Which of these 15 crystals that contain sulfur has a formation energy of -0.53 eV/atom, give or take 0.07 eV/atom? We go through them one by one, computing the formation energy with PBE in GPAW.

Here is the mean atomic mass for each candidate, known before we start:

| candidate | structure | mean atomic mass (u) |
|---|---|---|
| MnZn4S5 | P3m1 | 47.7 |
| TiS2 | Fd-3m | 37.3 |
| Y4PS3 | Pm-3m | 60.3 |
| Mg2Zn2Te2SeS | P4mm | 68.2 |
| Zn4TeSeS2 | P1 | 66.5 |
| Al2Ga2Se3S3 | P1 | 52.7 |
| Cs2Al2SO3 | R-3m | 50.0 |
| TaBiS5 | Pm | 78.6 |
| Pb3SeS2 | C2/m | 127.4 |
| Pt3Sn2TeS | R3m | 140.3 |
| TiS | NiAs type | 40.0 |
| Sn3TeS2 | P-3m1 | 91.3 |
| ZrHfTiS6 | P3m1 | 56.7 |
| Fe2SeS | C222 | 55.7 |
| Hg3Pb3Se4S2 | P4mm | 133.6 |

What guides the choice is a trend in earlier results for crystals that contain sulfur: where the mean atomic mass is higher, the formation energy is mostly higher too. Our first pick is Cs2Al2SO3. It comes out at -2.17 eV/atom. Since that is too low, Pt3Sn2TeS, with a higher mean atomic mass of 140.3 u, is next. Result: -0.27 eV/atom. A straight line through the last two results puts the target at a mean atomic mass of about 127.9 u. Among the candidates left, Pb3SeS2 comes nearest with 127.4 u, and it gives -0.55 eV/atom. That matches the target of -0.53 eV/atom, so this is the crystal the search was after.